### Finding the biaxial strain in the (010) plane that gives AlGaIn2S6 (Cm) a target density

For AlGaIn2S6 (Cm), we search for the biaxial strain in the (010) plane that gives a density of 3.947 g/cm³ within 0.010 g/cm³, using PBEsol in GPAW 26.7.0. A run is possible at 0, +1, +2 and +3 %, and at no setting in between or beyond.

At +1 %, the first calculation yields 3.887 g/cm³. The value so far is too low. Since stretching a crystal usually lowers its density, the search moves to 0 %, which gives 3.951 g/cm³. With this result inside the tolerance, the search is complete. An interpolation between the runs places the exact value of 3.947 g/cm³ near +0.06 %.